To find an effective hole mass of 1.67 mₑ, within 0.03 mₑ, among 9 crystals that contain selenium, we evaluate the candidates one at a time with r2SCAN in GPAW 26.7.0. The structures we use had previously been relaxed with a different method, PBE. Earlier calculations give the band gap of each candidate, as the table below lists.

| candidate | structure | band gap (eV) |
|---|---|---|
| Ge4Se5S3 | C2 | 2.1 |
| LiAsSe2 | Cc | 0.8 |
| SnSe2 | I-42d | 1.7 |
| Al2SeS | Pmn2_1 | 2.1 |
| LiBiSe2 | P4mm | 0.5 |
| Mg2ZnCdSe4 | P4mm | 0.5 |
| GeSe2 | I-42d | 1.9 |
| ZnSe | P6_3mc | 1.7 |
| Ge6SnTe6Se | Cm | 0.5 |

Among crystals that contain selenium, a larger band gap mostly goes with a larger effective hole mass, as earlier results show. The search uses this to pick candidates.

The search starts with ZnSe, whose effective hole mass comes out at 0.30 mₑ.

The value lies below the target, and Ge4Se5S3, with a larger band gap of 2.1 eV, comes next. The calculation yields 1.66 mₑ.

With this result, the search has found the crystal it looks for.